# Finding the biaxial strain in the (100) plane that gives CoPdPt2Si4 (Pm) the wanted in-plane stress

The question was at which biaxial strain in the (100) plane the in-plane stress of CoPdPt2Si4 (Pm) comes to 3.067 GPa, within 0.600 GPa. I answered it by calculations with PBE in CP2K. Please keep in mind that the runs are restricted to -2, -1, +1 and +2 %.

At −2 %, the first calculation gave −6.156 GPa.

With the result too low, I relied on the fact that more stretching needs more tensile stress. That points towards +1 %, which gave 2.762 GPa. With this result the target is met within the tolerance, after two runs.